## Selecting from crystals of space group P2/c by density

We seek, among 16 crystals of space group P2/c, a crystal whose density is 8.89 g/cm³ to within 0.20 g/cm³. Each candidate is calculated in turn using CHGNet 0.3.0 in the chgnet package. For all candidates, the mean atomic mass is available beforehand:

```json
[
  {"candidate": "YTaO4", "mean atomic mass (u)": 55.6},
  {"candidate": "NbMnO4", "mean atomic mass (u)": 35.3},
  {"candidate": "NbInO4", "mean atomic mass (u)": 45.3},
  {"candidate": "ZnSeO4", "mean atomic mass (u)": 34.7},
  {"candidate": "ZrSnO4", "mean atomic mass (u)": 45.7},
  {"candidate": "ZrWO4", "mean atomic mass (u)": 56.5},
  {"candidate": "DyTaO4", "mean atomic mass (u)": 67.9},
  {"candidate": "TaAlO4", "mean atomic mass (u)": 45.3},
  {"candidate": "NbFeO4", "mean atomic mass (u)": 35.5},
  {"candidate": "ScNbO4", "mean atomic mass (u)": 33.6},
  {"candidate": "GdTaO4", "mean atomic mass (u)": 67.0},
  {"candidate": "ZrTiO4", "mean atomic mass (u)": 33.8},
  {"candidate": "NiWO4", "mean atomic mass (u)": 51.1},
  {"candidate": "TiVSi4", "mean atomic mass (u)": 35.2},
  {"candidate": "TaInO4", "mean atomic mass (u)": 60.0},
  {"candidate": "ZnWO4", "mean atomic mass (u)": 52.2}
]
```

The choice is guided by a trend seen in earlier results for crystals of space group P2/c: a higher mean atomic mass mostly comes with a higher density.

Start with NbFeO4. The result is 5.19 g/cm³.

The result falls short of the target. We therefore choose GdTaO4, whose mean atomic mass is higher (67.0 u), and obtain 8.55 g/cm³.

The result is below target, so a higher mean atomic mass is called for. DyTaO4 has 67.9 u and comes out at 8.95 g/cm³.

The condition is satisfied, and the search is complete after three runs.